For CsF (rock salt), I searched for the biaxial strain in the (001) plane that sets its density to 4.78 g/cm³, within 0.01 g/cm³, using PBEsol in VASP 6.6.1. I could only run the calculations at -3, -2, -1 and 0 %, so the answer has to come from those settings.

My first run, at −2 %, gives 4.91 g/cm³. So far the value was too high. It is well established that stretching a crystal usually lowers its density, so the next setting to try was 0 %, and it gave 4.77 g/cm³. This is within the tolerance, so the search is over.